# Finding the strain along [100] under uniaxial stress at which HfSi (Pnma) has a given uniaxial stress

We want the uniaxial stress of HfSi (Pnma) to be 0.5 GPa, within 0.1 GPa. The question is which strain along [100] under uniaxial stress gives this. Calculations with SevenNet-0 in SevenNet answer it. The runs can be done at -1, -0.5, +0.5 and +1 %. No other settings are possible.

First, a run at -1 %. This gives -0.9 GPa.
The value so far is too low. We know that more stretching needs more tensile stress. So the next setting is -0.5 %, on the side this points to. It gives -0.5 GPa.
Right direction, not far enough. Next is +1 %, which gives 0.9 GPa.
A linear estimate from the last two runs gives about +0.57 %. The nearest available setting is +0.5 %. There we get 0.5 GPa.
The result lies within the tolerance. We are done after four runs.